For Si (diamond), runs with PBE in ABINIT were used to locate the strain along [001] under uniaxial stress that gives a uniaxial stress of 2.13 GPa ± 0.40 GPa. The search is restricted to the computed settings, namely -3, -1.5, +1.5 and +3 %.

At −3 %, the initial calculation yields −3.52 GPa. As more stretching needs more tensile stress, and the value obtained so far was too low, the search continued with −1.5 %. The result was −1.80 GPa. From the last two points, a linear estimate puts the target at roughly +1.9 %. The nearest setting is +1.5 %, where the result is 1.87 GPa. This meets the target: at +1.5 %, the value is 1.87 GPa.